At which biaxial strain in the (100) plane does the mean nearest-neighbour distance of HfNbO4 (I4_1/amd) come to 2.1684 Å, within 0.0010 Å? Calculations with PBE, carried out in VASP, are used to answer this. The settings for which runs can be made are limited to -0.75, 0, +0.75 and +1.5 %. Values between or beyond these cannot be calculated.

The search begins at 0 %, where the result is 2.1765 Å.

With the value too high, the choice of the next setting follows from physics: stretching a crystal usually moves its atoms apart. The run at -0.75 % gives 2.1686 Å. This result is acceptable within the tolerance, which ends the search.